Ti2CS (P6_3/mmc): the pressure required for a prescribed volume per atom

The aim was to find the pressure that brings the volume per atom of Ti2CS (P6_3/mmc) to 11.721 Å³, within a tolerance of 0.050 Å³, on the basis of PET-OMAD-S calculations carried out in UPET 0.3.1. Runs can be carried out only at 0, 2, 4 and 8 GPa, with no intermediate settings.

We began at 0 GPa, which yields 12.085 Å³. With the current value too high, the choice of the next setting follows from the fact that pressure lowers the volume per atom. Accordingly, 4 GPa is calculated next and yields 11.828 Å³. This moves toward the target without reaching it, and the next run, further on at 8 GPa, yields 11.598 Å³. The search ends without a setting inside the tolerance. The neighbouring settings 4 GPa and 8 GPa give results on either side of 11.721 Å³, and of these, 4 GPa is the closer, with 11.828 Å³. Linear interpolation between the two gives about 5.9 GPa for the target.